Finding the pressure that gives ZrTi2Pb3O9 (P4/mmm) the wanted mean nearest-neighbour distance

We looked for the pressure at which the mean nearest-neighbour distance of ZrTi2Pb3O9 (P4/mmm) comes to 2.150 Å, give or take 0.001 Å. All runs were done with SevenNet-0 in SevenNet. The available runs cover 0, 1.5, 3 and 6 GPa, and nothing in between or beyond.

We start at 0 GPa, which gives 2.155 Å. So far the result is too high. We know that pressure usually brings the atoms closer together, so the search moves to 3 GPa. That run gives 2.144 Å. A linear estimate from the last two runs points to about 1.4 GPa. We use 1.5 GPa, the closest setting available, and get 2.150 Å. That result is within the tolerance, which ends the search.

The table below lists every run from the text above, from first to last.

| pressure (GPa) | mean nearest-neighbour distance (Å) |
|---|---|
| 0 | 2.155 |
| 3 | 2.144 |
| 1.5 | 2.150 |